# Which of the crystals of space group C2 has the Young's modulus I was after

Which of 11 crystals of space group C2 has a Young's modulus of 70.20 GPa, within 9.00 GPa? I worked through them one at a time with PET-OMat-S calculations in UPET.

Earlier calculations give the volume per atom of each candidate, listed in the table below.

\begin{tabular}{lr}
\hline
candidate & volume per atom (Å³) \\
\hline
Ta3Si5Ge & 14.99 \\
SiGeSn2S8 & 27.00 \\
Cd2Ge2Bi3P & 32.50 \\
Nb4AsP3 & 16.60 \\
Tl2CuAgSn4P8 & 25.37 \\
SiO2 & 17.51 \\
CsRb3Ga4S8 & 31.16 \\
Cd2CuAg3Sn2Se8 & 27.95 \\
Al8Ni2PtRu & 15.61 \\
Al2Ga2P3Cl3 & 20.76 \\
Cd2Ge2BiAs2P & 27.67 \\
\hline
\end{tabular}

Earlier results for crystals of space group C2 suggest that the Young's modulus is mostly lower when the volume per atom is larger. That guided my choice. The first run, on SiGeSn2S8, gives 30.38 GPa. The value is too low, so Tl2CuAgSn4P8 is tried next for its smaller volume per atom of 25.37 Å³. It gives 68.36 GPa. This is the one, and the search ends here.